### The mean nearest-neighbour distance of SrBi2O6 (P-31m) as a function of pressure: locating a target value

The question is at which pressure the mean nearest-neighbour distance of SrBi2O6 (P-31m) reaches 2.139 Å, within 0.002 Å. We answer it with HSE06 calculations in VASP 6.6.1. For this question, only the settings 0, 2.5, 5 and 7.5 GPa are open to us in the runs.

The starting point is 0 GPa, with a result of 2.152 Å. Known from physics: pressure usually brings the atoms closer together. With the current value too high, the search moves to 5 GPa and obtains 2.129 Å.

From a linear estimate through the two most recent runs, the target should lie at about 2.8 GPa. The next run is at 2.5 GPa, the nearest available setting, and gives 2.140 Å. With this, the target of 2.139 Å is met within the tolerance, and the search stops.

Below, the runs described in this section are listed in the order in which they were done.

```
pressure (GPa),mean nearest-neighbour distance (Å)
0,2.152
5,2.129
2.5,2.140
```